Here's a search for the biaxial strain in the (001) plane at which SrSe (rock salt) has a mean nearest-neighbour distance of 3.107 Å (tolerance 0.001 Å). All runs are PET-MAD-S 1.6, done in UPET. Only 0, +1, +2 and +3 % are available as settings for the runs, so intermediate values can't be checked directly.

The first run, at 0 %, gives 3.135 Å. Since the first run used an extreme setting and its value was too high, the search can only move one way from there. The next run, with +2 %, gave 3.116 Å. A straight line through the last two runs hits the target at about +2.9 %. The nearest setting available is +3 %, which gives 3.107 Å. That sits within the tolerance of the target, so no further runs are needed. Total: three runs.